We search for the strain along [11-20] under uniaxial stress at which the Fermi velocity of WP (WC type) equals 6.469 ×10⁵ m/s within 0.020 ×10⁵ m/s, using PBE in GPAW. Runs can only be done at -2, -1, 0, +1 and +2 %. Nothing in between is available.

A first run at 0 % gives a value of 6.540 ×10⁵ m/s. The value is above the target. To find the direction, a second run is made at +2 %, giving 6.299 ×10⁵ m/s. A straight line through the two latest runs crosses the target at about +0.6 %. The run at +1 %, nearest to this, gives 6.423 ×10⁵ m/s. Between the neighbouring settings 0 % and +1 % the result passes 6.469 ×10⁵ m/s, yet neither lands within the tolerance. +1 % is nearer, at 6.423 ×10⁵ m/s. By straight-line interpolation, the target would be reached at about +0.6 %.